A crystal with a volume per atom of 26.61 Å³ within 0.60 Å³ is sought among 10 crystals of four elements. The calculations, performed one candidate at a time, employ PBE in CP2K 2026.2. The table below lists the previously known mean atomic mass of each candidate.

```
candidate	structure	mean atomic mass (u)
BiSbN2Cl2	Cmmm	71.6
ZnGeAsP	I2_12_12_1	61.0
HfTiCO	P4/mmm	63.6
Ga2In2Sb3N	R3m	93.5
NbAg2BiO6	R-3	61.4
GaIn3As2P2	R3m	78.2
TaNbAg2O6	C2	58.6
MgGeAsP	I2_12_12_1	50.7
InB2PN2	P3m1	32.6
MgGaInO4	R3m	39.0
```

Earlier results for crystals of four elements show that those with a higher mean atomic mass mostly also have a larger volume per atom. This tendency guides the choice of candidates.

The first candidate is TaNbAg2O6, with a calculated volume per atom of 16.55 Å³.

The result being too low, the search proceeds to GaIn3As2P2, whose mean atomic mass of 78.2 u is higher. It returns 26.78 Å³.

Its result meets the target of 26.61 Å³, so this is the crystal that was looked for.